The question here is at which biaxial strain in the (10-10) plane the density of MgZnO2 (P-6m2) reaches 4.582 g/cm³, within 0.006 g/cm³. I answer it with calculations using PBEsol in GPAW 26.7.0. The calculations can be set up at -2.25, -1.5, -0.75 and 0 %, and at no other settings.

First run: at 0 %, the value is 4.514 g/cm³. So far the result is too low. It is known that stretching a crystal usually lowers its density. That points to -1.5 % as the next setting, and it gives 4.569 g/cm³. Closer, but not there yet. I continue to -2.25 % and get 4.597 g/cm³. No setting reaches the target of 4.582 g/cm³ within the tolerance. The neighbouring settings -2.25 % and -1.5 % give results on either side of it, but neither is close enough. The closest is -1.5 %, with 4.569 g/cm³. A straight line between the two results reaches the target at about -1.85 %.